We ask at which share of O replaced by S the mean nearest-neighbour distance of NaO (P-62m) reaches 1.9545 Å, within 0.0040 Å, and answer with PBEsol calculations in Quantum ESPRESSO. Runs are available at 0, 16.7, 66.7, 83.3 and 100 % and at no other setting.

We start at 0 % and obtain 1.9443 Å.

The opening run at the edge of the range returns a value below the target. That leaves settings on one side only, and 66.7 % comes next, with a result of 2.0846 Å.

The runs at 0 % and 66.7 % enclose the target. We choose 16.7 % in between and obtain 1.9546 Å.

This falls inside the tolerance, and no further run is needed.

From an interpolation between the runs, we estimate that 16.5 % gives exactly 1.9545 Å.